The task: among 13 crystals of space group P3m1 that contain antimony, find one with a Young's modulus of 66 GPa, within 1 GPa. Each candidate takes a PET-MAD-S 1.6+D3(BJ) calculation in UPET 0.3.1, run one after another.

We start from the volume per atom values of the candidates, which come from earlier calculations:

| candidate | volume per atom (Å³) |
|---|---|
| Ga2InSbAs2 | 26.2 |
| In3SbAsP | 29.1 |
| Bi5SbTe6 | 34.3 |
| CuBiSbCl | 29.2 |
| GaInSb2 | 31.4 |
| GaIn2SbP2 | 26.2 |
| Al3Sb2As | 26.9 |
| Ga3InSb4 | 29.9 |
| Ga3SbAsP | 23.5 |
| Ga2InSb3 | 30.4 |
| Sb2Te2S | 29.6 |
| AlGa2InSb4 | 30.0 |
| AlGaInSb3 | 30.6 |

We can use a trend from earlier results: in crystals of space group P3m1 that contain antimony, a larger volume per atom usually comes with a lower Young's modulus. We start with GaInSb2. Its Young's modulus comes out as 63 GPa. This lies below the target. A crystal with a smaller volume per atom comes next, namely AlGaInSb3 (30.6 Å³), and the result is 63 GPa. The result is below the target, so we move to a smaller volume per atom. The crystal AlGa2InSb4, at 30.0 Å³, gives 67 GPa. This crystal meets the target within the tolerance, and the search ends after three runs.